Goal: find the biaxial strain in the (001) plane at which the density of Ba2ZrTiO6 (Fm-3m) reaches 5.91 g/cm³, within 0.02 g/cm³. We run PET-OMat-S calculations in UPET. We can run the calculations only at -2, -1, 0, +1 and +2 %.

We begin with 0 %, which yields 6.00 g/cm³.

The current value is too high. Because stretching a crystal usually lowers its density, the search continues with +1 % and gets 5.92 g/cm³. This is within the tolerance, so the search stops here.